Among 10 films that contain indium, we look for one with a surface energy of 1.137 J/m² within 0.020 J/m², calculating candidates one at a time with PET-MAD-S 1.6 in UPET. Values of mean nearest-neighbour distance for all candidates, taken from earlier calculations, are as follows.

\begin{tabular}{lrrr}
\hline
candidate & crystal structure & film & mean nearest-neighbour distance (Å) \\
\hline
Ga2InAs3(100) & Imm2 & 10.2 Å & 2.4742 \\
Sc3AlInN5(110) & I4mm & 8.9 Å & 2.1167 \\
AlGa3In2As6(10-10) & P31m & 18.4 Å & 2.4739 \\
Ga2InAsP2(010) & Imm2 & 6.0 Å & 2.4234 \\
In2O3(0001) & R-3c & 12.1 Å & 2.0854 \\
In2SbP(11-20) & R3m & 6.6 Å & 2.6109 \\
Al2In3Sb3As2(100) & Imm2 & 6.7 Å & 2.6333 \\
InAgAu3(11-20) & P3m1 & 4.6 Å & 2.7838 \\
In2Ag(101) & I4/mcm & 6.7 Å & 2.8522 \\
GaIn3Sb2As2(010) & Cm & 4.4 Å & 2.5639 \\
\hline
\end{tabular}

Among films that contain indium, a larger mean nearest-neighbour distance has mostly gone with a lower surface energy in earlier results. The choice is guided by this. The search begins with InAgAu3(11-20), with a surface energy of 0.762 J/m². Too low. The next candidate has a smaller mean nearest-neighbour distance: AlGa3In2As6(10-10), at 2.4739 Å, gives 0.528 J/m². The result for AlGa3In2As6(10-10) runs against the rule of thumb and lies further from the target, so more than the mean nearest-neighbour distance matters. We continue. A smaller mean nearest-neighbour distance should raise the result, so Sc3AlInN5(110) (2.1167 Å) is calculated next, giving 1.126 J/m². This is the crystal sought, and the search ends.